At which biaxial strain in the (100) plane does the band gap of Cd3HgSe4 (Pm) reach 0.46 eV, within 0.01 eV? I ran r2SCAN calculations in VASP to find out. The runs are limited to the following settings: -3.6, -2.4, -1.2 and 0 %.

Starting point −1.2 %, result 0.55 eV.

The value is above the target, but one run says nothing about the slope. A second run at −3.6 % gives 0.46 eV. That meets the target of 0.46 eV within the tolerance. The search is finished.